# Searching crystals that contain aluminium for a target formation energy

There are 11 crystals that contain aluminium to choose from. We want one with a formation energy of -0.7905 eV/atom, give or take 0.0300 eV/atom. We calculate one candidate at a time with MACE-MPA-0 in MACE. The following table gives the volume per atom of every candidate, taken from earlier calculations.

```
candidate,structure,volume per atom (Å³)
TiAl2Ni,Heusler,13.770
ScTaNbAlO8,P2,11.235
Al3GaAsP3,Pmm2,21.359
Al3PtIr,P3m1,16.093
MgZnAlCuTe4,I-4,30.252
AlBPN,Pmc2_1,11.988
EuAlGa2Pt,Imm2,20.179
AlGaSb4As6,P3m1,31.021
YAl3Ga2N6,Cm,12.049
YAl2InN4,I-4m2,11.533
Al2Ga4SbAs5,P3m1,24.530
```

For crystals that contain aluminium, earlier results show that the volume per atom and the formation energy mostly rise together. So a larger volume per atom points to a higher formation energy. I chose candidates with this in mind.

1. The search begins with YAl3Ga2N6. Its formation energy is -1.1424 eV/atom.
2. Since the result is too low, we look for a larger volume per atom. Al3PtIr has 16.093 Å³. Its result is -0.9184 eV/atom.
3. A straight line through the last two results puts the target at a volume per atom of about 18.402 Å³. Of the crystals left, EuAlGa2Pt comes closest, at 20.179 Å³. It gives -0.7658 eV/atom.

This result is within the tolerance, so the search is over. This is the crystal we wanted.